## Finding the biaxial strain in the (110) plane that gives ZrSiS (P4/nmm) a chosen mean nearest-neighbour distance

At what biaxial strain in the (110) plane does the mean nearest-neighbour distance of ZrSiS (P4/nmm) reach 2.53 Å, to within 0.01 Å? We answer this with PET-OMat-S+D3(BJ) calculations in UPET. Calculations are available only at -3, -2, -1 and 0 %, so the answer has to be one of these settings.

We begin at 0 % and obtain 2.59 Å. -1 % is the next choice: the value is too high, and stretching a crystal usually moves its atoms apart. It yields 2.56 Å. Fitting a straight line to the last two runs puts the target at about -2.0 %. We take -2 %, as close as we can get, and find 2.53 Å. The result is therefore acceptable and no further runs are needed.

The complete sequence of runs is set out in the following table.

| strain (%) | mean nearest-neighbour distance (Å) |
|---|---|
| 0 | 2.59 |
| -1 | 2.56 |
| -2 | 2.53 |